Search over the pressure for ZrTa3Nb4N8 (P3m1), target change in volume per atom -2.7 %, tolerance 0.1 %. Method PBE, program VASP 6.6.1. Settings that can be run are limited to 3, 6, 9 and 12 GPa.

At 12 GPa the first run gives -3.5 %. The starting setting was the end of the available range, and its value was too low. The search can move in one direction only. Next: 6 GPa, giving -1.8 %. Straight-line estimate: 9.2 GPa. Next run at the nearest available setting, 9 GPa. Result -2.7 %. That meets the target -2.7 % within tolerance. Search stopped after three runs.